I tried to identify which of 12 crystals of space group P-1 has a minimum direct gap matching 5.723 eV within 0.200 eV. For this I ran PBEsol calculations in VASP 6.6.1, one candidate at a time.

For each candidate, the volume per atom is known from earlier calculations, as shown in the following table.

```
candidate     volume per atom (Å³)
VCdAsO6                       11.6
Cd2B2O5                       11.7
Zr2HfTiO8                     12.0
LaB2ClO4                      13.3
Tl2SiSe3                      28.3
Ca2MgP2H4O10                   9.7
Ba4ZrHf3S12                   23.9
NaAs3H2O9                     11.7
NaSb3H2O9                     13.1
VCdBiO6                       13.3
SrC2                          18.6
NaP3H2O9                      10.2
```

I chose the next candidate based on earlier results for crystals of space group P-1, where a larger volume per atom usually comes with a smaller minimum direct gap.

My first calculation was for LaB2ClO4, with a result of 4.645 eV. The value was too low. I therefore picked Ca2MgP2H4O10, with a smaller volume per atom of 9.7 Å³, and got 5.654 eV. This crystal matches the target of 5.723 eV within the tolerance, which ended my search.